The task is to find the biaxial strain in the (0001) plane at which WS2 (P6_3/mmc) has a density of 7.751 g/cm³, within 0.010 g/cm³, using PBE+D3(BJ) calculations in VASP. The calculations can only be run at a fixed set of settings: -0.5, 0, +0.5 and +1 %.

To begin with, a calculation at 0 % yields 7.882 g/cm³.

The result so far is too high, and physics points the way: stretching a crystal usually lowers its density. Moving accordingly to +1 % gives 7.751 g/cm³. Close enough: the search is complete.